### Finding the biaxial strain in the (0001) plane that gives MoN (WC type) a chosen Fermi velocity

Using r2SCAN in the unnamed plane-wave code, we look for the biaxial strain in the (0001) plane that gives MoN (WC type) a Fermi velocity of 6.34 ×10⁵ m/s, within 0.02 ×10⁵ m/s. Only a discrete set of settings can be examined here, namely 0, +0.8, +1.6 and +2.4 %.

We begin at 0 % and obtain 6.45 ×10⁵ m/s. The first run used a setting at one end of the available range, and its value came out too high. Only the settings on one side of it therefore remain, and the next is +1.6 %, which gives 6.24 ×10⁵ m/s. Drawing a straight line through the last two results, we expect the target at about +0.84 %. The closest setting we can use is +0.8 %. It gives 6.35 ×10⁵ m/s. The result meets the target of 6.34 ×10⁵ m/s within the tolerance, which ends the search after three runs.